We want to find, among 11 crystals that contain cobalt, one with a volume per atom of 10.84 Å³ (within 0.30 Å³). Each candidate is calculated in turn using BEEF-vdW in VASP 6.6.1. The table below lists the mean atomic mass of each candidate, which is known in advance.

```
candidate           mean atomic mass (u)
GaFe2Co (F-43m)                       60
CoPtMo2 (I4/mmm)                     111
Ti2CoRuSb2 (R3m)                      83
Ga4CoIr3 (Im-3m)                     114
Ti2MnCoSb2 (R3m)                      76
CoNi (WC type)                        59
Co3Si (P6_3/mmc)                      51
CoN (zinc blende)                     36
Ti3Co4 (I4/mmm)                       54
CoPt3 (Cu3Au type)                   161
Nb3Co2Cu (P4/mmm)                     77
```

For crystals that contain cobalt, earlier results show that those with a higher mean atomic mass mostly have a larger volume per atom. That helps decide which candidate to try next.

1. Starting with CoN, the calculated volume per atom is 9.75 Å³.
2. That falls short, so the next candidate is Co3Si, with a higher mean atomic mass of 51 u. Its result is 10.52 Å³.
3. Drawing a straight line through the last two points, the target corresponds to a mean atomic mass near 57 u. The nearest remaining crystal is CoNi (59 u), which gives 11.01 Å³.

With this result the crystal counts as a match for 10.84 Å³, and no further candidates need to be checked.